Which of these 9 crystals of the NiAs type that contain arsenic reaches a density of states near the Fermi level of 0.31 states/eV per atom (within 0.02 states/eV per atom)? We check one candidate after another with PBE calculations in FLEUR MaX-R8.1. The crystal structures had been relaxed with PBEsol before these calculations. We already have the mean atomic mass for each candidate, so we list it here:

<table>
<tr><th>candidate</th><th>mean atomic mass (u)</th></tr>
<tr><td>TiAs</td><td>61.39</td></tr>
<tr><td>TaAs</td><td>127.94</td></tr>
<tr><td>MnAs</td><td>64.93</td></tr>
<tr><td>GaAs</td><td>72.32</td></tr>
<tr><td>CrAs</td><td>63.46</td></tr>
<tr><td>VAs</td><td>62.93</td></tr>
<tr><td>FeAs</td><td>65.38</td></tr>
<tr><td>NiAs</td><td>66.81</td></tr>
<tr><td>MoAs</td><td>85.44</td></tr>
</table>

Earlier results for crystals of the NiAs type that contain arsenic show that those with a higher mean atomic mass mostly have a lower density of states near the Fermi level. We use that to pick the next candidate. First up is VAs, with a density of states near the Fermi level of 0.66 states/eV per atom. That is too high. The next candidate, MoAs, has a higher mean atomic mass (85.44 u) and gives 0.51 states/eV per atom. The result is above the target, so we move to a higher mean atomic mass and try TaAs, at 127.94 u. It gives 0.30 states/eV per atom. So this crystal matches within the tolerance, and the search stops here.